Which crystal, of 13 crystals of space group P-6m2 that contain selenium, reaches a density of states near the Fermi level of 0.57 states/eV per atom, within 0.02 states/eV per atom? Candidates are calculated singly with rVV10 in the unnamed plane-wave code. The table lists the volume per atom of each candidate, taken from earlier calculations.

| candidate | volume per atom (Å³) |
|---|---|
| CdSnSe2 | 34.602 |
| TaNiTe2Se2 | 23.483 |
| TaMnTe2Se2 | 24.449 |
| MgGeSe2 | 29.965 |
| MoSnSe4 | 23.912 |
| TaCrTe2Se2 | 24.671 |
| TaFeSe2S2 | 19.792 |
| TaFeTe2Se2 | 23.701 |
| HgPbSe2 | 36.511 |
| NbFeSe2S2 | 19.745 |
| VFeSe2S2 | 18.562 |
| NbWSe4 | 22.125 |
| ReSeS | 19.769 |

Earlier results for crystals of space group P-6m2 that contain selenium suggest that a larger volume per atom usually comes with a lower density of states near the Fermi level. The search uses this.

The first candidate is NbFeSe2S2, with a density of states near the Fermi level of 0.71 states/eV per atom.

The result exceeds the target, so a crystal with a larger volume per atom follows. TaNiTe2Se2, with 23.483 Å³, gives 0.58 states/eV per atom.

This crystal meets the target of 0.57 states/eV per atom, and the search ends after two runs.